Finding the biaxial strain in the (010) plane at which Y2SiGeO7 (Cm) reaches a given band gap

In this exercise we look for the biaxial strain in the (010) plane at which Y2SiGeO7 (Cm) has a band gap of 4.261 eV, within 0.005 eV. The calculations are done with LDA in GPAW. We start from structures that had already been relaxed with PBE. We are restricted to the settings -1, -0.5, 0, +0.5 and +1 %, and no other runs can be performed.

A first calculation at 0 % yields 4.229 eV.

This is too low, and a single run does not tell us which way to go, so we make a second run at -1 %. It gives 4.261 eV. This falls within the tolerance, and with it the search ends after two runs in all.